This search goes through 14 films with (110) faces to find an ionisation energy of 5.851 eV, within 0.090 eV. One candidate is calculated at a time, using LDA in CP2K 2026.2.

Earlier calculations give the mean nearest-neighbour distance for each candidate, as listed below.

| candidate | crystal structure | film | mean nearest-neighbour distance (Å) |
|---|---|---|---|
| InN(110) | zinc blende | 3.6 Å | 2.042 |
| Ti3Sn3Te2S10(110) | – | 8 Å, Te at the surface | 2.399 |
| AlSb(110) | zinc blende | 8.8 Å | 2.627 |
| GaP(110) | zinc blende | 7.8 Å | 2.316 |
| TiO2(110) | I4_1/amd | 4.0 Å | 1.812 |
| YPO4(110) | I4_1/amd | 12.2 Å | 1.659 |
| Ga3AsN2(110) | Cmc2_1 | 10.3 Å | 2.002 |
| BP(110) | zinc blende | 12.8 Å | 1.919 |
| ZnO(110) | zinc blende | 9.7 Å | 1.906 |
| ZrO2(110) | I4_1/amd | 5.7 Å | 1.950 |
| MgZnO2(110) | P4/mmm | 6.4 Å | 2.104 |
| SnSe(110) | rock salt | 8.4 Å | 2.741 |
| GaSb(110) | zinc blende | 8.6 Å | 2.612 |
| PbS(110) | rock salt | 8.3 Å | 2.683 |

Earlier results for films with (110) faces show that those with a larger mean nearest-neighbour distance mostly have a lower ionisation energy. This guides the choice of the next candidate. First comes TiO2(110), with an ionisation energy of 6.258 eV. That is too high, so the next candidate has a larger mean nearest-neighbour distance: ZrO2(110), with 1.950 Å. It gives 6.986 eV. The rule of thumb fails for ZrO2(110), whose result moved away from the target. The mean nearest-neighbour distance is only part of the picture. The search goes on. Since the value is too high, Ti3Sn3Te2S10(110) is chosen next for its larger mean nearest-neighbour distance, 2.399 Å. It gives 5.745 eV. The last two results, on a straight line, point to a mean nearest-neighbour distance of about 2.361 Å. Among those left, GaP(110) is closest with 2.316 Å. Its result is 5.462 eV. For GaP(110) the value went the wrong way, contrary to the rule of thumb. The mean nearest-neighbour distance alone does not decide the outcome, and the search continues. Since the value is too low, InN(110) is chosen next for its smaller mean nearest-neighbour distance, 2.042 Å. It gives 5.830 eV. This crystal is the one that was looked for, and the search ends after five runs.